The volume per atom of ZrSi (NiAs type) should come to 21.009 Å³, within 0.040 Å³. Calculations in UPET 0.3.1 with PET-OMat-S show at which biaxial strain in the (0001) plane this happens. Runs are possible only at -1.6, -0.8, 0, +0.8 and +1.6 %.

The first run, at -1.6 %, gives 20.392 Å³.
Because stretching a crystal usually gives it more volume, a value that is too low calls for a step toward -0.8 %. That run yields 20.578 Å³.
A straight line through the last two runs reaches the target near +1.05 %. The nearest available setting is +0.8 %, which gives 21.013 Å³.
This lies within the tolerance, so the search ends after three runs.

This table collects the runs described above and keeps their original order.

| strain (%) | volume per atom (Å³) |
|---|---|
| -1.6 | 20.392 |
| -0.8 | 20.578 |
| 0.8 | 21.013 |